The aim is to determine the pressure at which the density of Mo (bcc) reaches 10.29 g/cm³ to within 0.01 g/cm³. The question is addressed through calculations with MEAM in LAMMPS 22 Jul 2025. Runs were possible at 0, 1.5, 3 and 4.5 GPa only, and the discussion below is confined to these settings.

A first run is made at 0 GPa, yielding 10.23 g/cm³. At 3 GPa, the calculation gives 10.34 g/cm³. This setting was selected because the preceding value was too low and because pressure raises the density.

From the last two runs, a linear estimate gives about 1.6 GPa. Of the available settings, 1.5 GPa lies closest, and it yields 10.29 g/cm³. The result agrees with the target of 10.29 g/cm³ to within the tolerance, so no further runs are required.